# Adjusting pressure to reach a target density for CdSnO2 (P4mm)

rev-vdW-DF2 calculations in VASP are used to find the pressure at which CdSnO2 (P4mm) has a density of 6.64 g/cm³, to within 0.04 g/cm³. Only the settings 0, 1.5, 3 and 4.5 GPa are open for runs.

Starting at 0 GPa, the result is 6.28 g/cm³.

Current value: too low. It is known that pressure raises the density. This points to 1.5 GPa as the next setting, and it gives 6.62 g/cm³.

This is within the tolerance, so the search ends.